This study searches 10 crystals that contain antimony for a minimum direct gap of 0.819 eV within 0.100 eV. Each candidate is evaluated in turn with G0W0@PBE as implemented in VASP 6.6.1. The crystal structures had previously been relaxed with PBEsol.

The candidates and their known values of the mean atomic mass are given in the following table.

| candidate | mean atomic mass (u) |
|---|---|
| AlGa2Sb3 (I-4m2) | 88.6 |
| CaSb2O6 (P-31m) | 42.2 |
| AlGa2Sb2As (P3m1) | 80.8 |
| AlGa3Sb4 (Cm) | 90.4 |
| Sr2AlSbO6 (Fm-3m) | 42.0 |
| AlGa2SbP2 (Cm) | 58.4 |
| Na2Sb2TeSe3 (Pm) | 81.8 |
| Li3Sb (P6_3/mmc) | 35.6 |
| KLi2Sb (Heusler) | 43.7 |
| VFeSb (half-Heusler) | 76.2 |

For crystals that contain antimony, earlier data suggest that the minimum direct gap is mostly smaller where the mean atomic mass is higher, which is used to direct the search.

We begin with Sr2AlSbO6, for which the minimum direct gap is 4.330 eV. The result is above the target, so AlGa3Sb4, with a higher mean atomic mass of 90.4 u, is calculated next and gives 0.884 eV. Agreement with 0.819 eV is achieved within the tolerance, identifying this crystal as the one sought.